**Tuning the density of BaClF (P4/nmm) by share of F replaced by H**

Which share of F replaced by H gives BaClF (P4/nmm) a density of 4.317 g/cm³, within 0.020 g/cm³? This is determined with PET-MAD-S 1.6 in UPET 0.3.1. Calculations can be run at 0, 25, 50, 75 and 100 % only.

First run at 100 %: 4.139 g/cm³. Because the first run, at the end of the range, already came out too low, the search moves to the remaining side and continues with 50 %: 4.328 g/cm³. This is within the tolerance. The search is complete after two runs. Interpolation between the runs puts exactly 4.317 g/cm³ at about 52.9 %.